To find out which biaxial strain in the (0001) plane gives GaAlP2 (R3m) a minimum direct gap of 1.59 eV, within 0.06 eV, we carry out a series of HSE06@PBE calculations in GPAW. These calculations start from structures previously relaxed with PBEsol. Calculations are available only at the following settings: 0, +1.5, +3 and +4.5 %.

A first calculation at +3 % yields 1.94 eV. Being above the target, this result calls for a second run to find the trend. At +1.5 % we obtain 2.32 eV. Following a straight line through the previous two results leads to about +4.4 %, so the next run is at +4.5 %. It gives 1.60 eV. At +4.5 % we obtain 1.60 eV, which meets the target. The search needed three runs.

Each run mentioned above appears in the table that follows, listed in the sequence in which it was made.

\begin{tabular}{lr}
\hline
strain (\%) & minimum direct gap (eV) \\
\hline
3 & 1.94 \\
1.5 & 2.32 \\
4.5 & 1.60 \\
\hline
\end{tabular}